This search concerns LiGaSiO4 (C2/m) and its band gap. The target is 3.8 eV, with a tolerance of 0.1 eV. The setting to vary is the pressure, and the runs use PBEsol in VASP. Calculations are available only at 0, 4, 8 and 12 GPa.

The search starts at 0 GPa. The result is 3.5 eV. The first run was made at a setting at one end of the range, and its value was too low, so only settings on one side remain. The next run therefore uses 8 GPa, which gives 4.0 eV. A straight line through the last two runs reaches the target at about 4.8 GPa. The nearest available setting is 4 GPa. It gives 3.8 eV. This value is close enough to 3.8 eV. The search ends after three runs.

All runs from this section appear in the table below. They are given in the order in which they were made.

```
pressure (GPa)  band gap (eV)
0                         3.5
8                         4.0
4                         3.8
```